### Screening crystals of space group Immm for a given mean nearest-neighbour distance

The goal is a crystal with a mean nearest-neighbour distance of 2.1470 Å. A deviation of up to 0.0300 Å is accepted. There are 12 crystals of space group Immm to choose from. We calculate them one by one with PET-MAD-S 1.6 in UPET. For all candidates, the mean atomic mass is known in advance. It is given below.

| candidate | mean atomic mass (u) |
|---|---|
| Mg3Te2Se | 67.85 |
| HfTi2V2N5 | 44.61 |
| V3B4 | 28.01 |
| Zr2NbCN2 | 52.56 |
| Ti2NbCN2 | 38.11 |
| TiMo3 | 83.93 |
| TiNb4N5 | 48.95 |
| Ge2SnS3 | 60.02 |
| Hf2NbCN2 | 81.65 |
| Ti3V2N5 | 31.55 |
| TiV2C3 | 30.96 |
| Co2NiSi6 | 38.34 |

Among crystals of space group Immm, earlier results link a higher mean atomic mass to a larger mean nearest-neighbour distance in most cases. This guides the search. First comes Ti3V2N5. Its result is 2.0867 Å. This lies below the target. We therefore try Ti2NbCN2, whose mean atomic mass is higher, at 38.11 u. Its result is 2.1477 Å. This meets the target of 2.1470 Å, so the search ends here.